# Finding the biaxial strain in the (0001) plane that gives WMoSe2S2 (P-6m2) a chosen maximum zone-centre phonon frequency without LO shift

For WMoSe2S2 (P-6m2), we need the biaxial strain in the (0001) plane at which its maximum zone-centre phonon frequency without LO shift comes to 455 cm⁻¹ within 2 cm⁻¹. We find it with PBE+D3(BJ) runs in VASP. The available settings are -3, -1.5, 0, +1.5 and +3 %, and runs are limited to these.

The first run, at +3 %, gives 439 cm⁻¹.
Starting from an extreme setting left just one direction open once the first value proved too low. Next in line is 0 %, which yields 455 cm⁻¹.
This lies within the tolerance of the target, so the search ends after two runs.